Adjusting pressure to reach a target volume per atom in LaIr3Si2 (P6/mmm)

This entry records a search for the pressure at which LaIr3Si2 (P6/mmm) has a volume per atom of 16.48 Å³, to within 0.03 Å³. All runs use r2SCAN in VASP. No settings other than 0, 2.5, 5 and 7.5 GPa could be computed in this series.

The initial run at 0 GPa returned 16.84 Å³. It is known that pressure lowers the volume per atom. As the present value is too high, the search moved to 2.5 GPa, which gave 16.65 Å³. According to a linear estimate based on the last two runs, the target lies at about 4.7 GPa. The nearest possible setting is 5 GPa, and it gave 16.47 Å³. The result agrees with the target of 16.48 Å³ within the tolerance, so no further runs are needed. The search took three runs.